Which of 9 crystals that contain hydrogen reaches a density of states near the Fermi level of 0.104 states/eV per atom within 0.020 states/eV per atom? I address this with LDA calculations in GPAW, one candidate after another. Before these calculations, I relaxed the crystal structures with a different method, PBE. Each candidate's mean atomic mass is known in advance, as listed in the following table.

\begin{tabular}{lr}
\hline
candidate & mean atomic mass (u) \\
\hline
InCuH2O2 (P-4m2) & 35 \\
RuH3 (R-3c) & 26 \\
InH2Cl (P6/mmm) & 38 \\
CuAgH2O2 (P-4m2) & 34 \\
ScH2Cl (P6/mmm) & 21 \\
CuHgH2O2 (P-4m2) & 50 \\
LiCuH2 (P4/mmm) & 18 \\
Hf2PdH2 (I4/mmm) & 93 \\
NaSnHBr2 (P4/mmm) & 61 \\
\hline
\end{tabular}

In earlier results for crystals that contain hydrogen, candidates with a higher mean atomic mass mostly showed a higher density of states near the Fermi level. I choose the next candidate accordingly.

A first calculation for RuH3 yields 0.538 states/eV per atom. With the result above the target, I move to LiCuH2, whose mean atomic mass of 18 u is lower. The calculation gives 0.070 states/eV per atom. A linear estimate from the last two points gives a mean atomic mass of about 19 u. I therefore calculate ScH2Cl, with 21 u the closest remaining, and get 0.098 states/eV per atom. The value agrees with 0.104 states/eV per atom within the tolerance, so this crystal is the answer to the search.